We searched for the biaxial strain in the (110) plane that gave TiAlIrRu (P4mm) a volume per atom of 14.885 Å³, within 0.030 Å³. The calculations used PBE in Quantum ESPRESSO 7.5. Runs were possible only at 0, +1.2, +2.4 and +3.6 %.

The first run was at 0 %. It gave 14.229 Å³.
Stretching a crystal usually gives it more volume. The value so far was too low, so this fixed the side to search. We ran +1.2 % and obtained 14.444 Å³.
A linear estimate put the target at about +3.7 %. The next run used +3.6 %, the nearest setting. Result: 14.874 Å³.
This was within the tolerance. The search stopped.

The table shows each run in turn, from the first to the last.

```
strain (%)	volume per atom (Å³)
0	14.229
1.2	14.444
3.6	14.874
```